**CoRh (WC type): determination of the biaxial strain in the (0001) plane required for a specified volume per atom**

The aim is to establish, by PET-OMat-S calculations in UPET, the biaxial strain in the (0001) plane at which the volume per atom of CoRh (WC type) equals 12.70 Å³ to within 0.04 Å³. Only the settings -2, -1, 0, +1 and +2 % are available for calculation.

We began at +1 %, which gives 12.91 Å³. With the current result too high, the search moves to 0 %, because stretching a crystal usually gives it more volume. The new value is 12.71 Å³. This meets the target of 12.70 Å³ within tolerance. The search is complete after two runs.